The target was a density of 5.109 g/cm³ for SrTiO3 (I4/mcm), with a tolerance of 0.010 g/cm³, and the setting to find was the biaxial strain in the (001) plane. All runs used PBE in CP2K. The calculations could only be run at -3.6, -2.4, -1.2 and 0 %.

At 0 %, the first result was 4.953 g/cm³. Since stretching a crystal usually lowers its density and the current value was too low, the next run went to -1.2 %. That run gave 5.029 g/cm³. A linear estimate from the previous two points gave about -2.5 %. I ran the nearest available setting, -2.4 %, which gave 5.103 g/cm³. Since that was close enough to 5.109 g/cm³, no further runs were needed.